### Selection of a crystal with a target bulk modulus from crystals that contain phosphorus

Among 11 crystals that contain phosphorus, a crystal is sought whose bulk modulus equals 26.6 GPa to within 2.0 GPa. Candidates are calculated one after the other with PBE+D3(BJ) in SIESTA. For each candidate, the formation energy has been obtained in earlier calculations. These values are as follows.

| candidate | structure | formation energy (eV/atom) |
|---|---|---|
| In4SbAsP2 | P-42m | -0.12 |
| Ga4SbAsP2 | P-42m | -0.26 |
| In5As4P | R3m | -0.18 |
| BaLiP | P-62m | -0.99 |
| KPb2PCl2 | P-6m2 | -1.08 |
| LuTlPI | R3m | -1.08 |
| GaIn4Sb3P2 | R3m | -0.07 |
| Mg2PCl | R3m | -0.87 |
| Al2AsP | R3m | -0.50 |
| InBSbP | R3m | 0.12 |
| K4AgAuP2 | C2/m | -0.45 |

Among crystals that contain phosphorus, a higher formation energy has mostly gone with a higher bulk modulus in earlier results, and the search makes use of this.

The search begins with K4AgAuP2, which gives 31.2 GPa. The result lies above the target. Moving to a lower formation energy, the next candidate is Al2AsP, at -0.50 eV/atom, and it gives 78.2 GPa. For Al2AsP, the result deviates further from the target, which the rule of thumb does not predict. Factors other than the formation energy evidently contribute, and the search continues. With the value too high, LuTlPI is chosen next for its lower formation energy of -1.08 eV/atom. Its result is 27.5 GPa. The search is complete, since this crystal meets the target, 26.6 GPa.